Picking one of the crystals of space group P4/mmm by its elastic constant C12

Among 13 crystals of space group P4/mmm, we look for an elastic constant C12 of 84.5 GPa. Anything within 6.0 GPa will do. The elastic constant C12 comes from r2SCAN calculations in the unnamed code, done for one candidate after another. The table below lists the formation energy for each candidate. These values come from earlier calculations.

| candidate | formation energy (eV/atom) |
|---|---|
| TaNbRu2 | -0.330 |
| AgRu3 | 0.380 |
| TaVW2 | -0.033 |
| Al2RhMo | -0.543 |
| AgIr2W | 0.008 |
| Ta2PtW | -0.304 |
| BaSrSbCl | -1.856 |
| Tl2ICl | -0.973 |
| NiCu2Ag | 0.173 |
| Li5TiAs2N | -0.817 |
| Ba2ZrTiO6 | -3.493 |
| ZrAl6W | -0.338 |
| TiTaRu2 | -0.611 |

For crystals of space group P4/mmm, past results show a trend. When the formation energy is higher, the elastic constant C12 is mostly higher as well. We let this guide the search. Candidate one is Tl2ICl, with a result of 20.8 GPa. With the result below the target, the search moved to AgIr2W, whose formation energy is higher at 0.008 eV/atom, and obtained 123.9 GPa. A linear estimate gives a formation energy of about -0.367 eV/atom. We choose ZrAl6W, whose formation energy of -0.338 eV/atom is the closest remaining. The calculation gives 117.3 GPa. Since the value exceeds the target, the next candidate should have a lower formation energy. This is Li5TiAs2N, at -0.817 eV/atom, which yields 39.0 GPa. From a straight line through the last two results, we expect the target near a formation energy of -0.539 eV/atom. Among those left, Al2RhMo is nearest, with -0.543 eV/atom. There we get 82.5 GPa. We have found the crystal we were looking for. The search is over.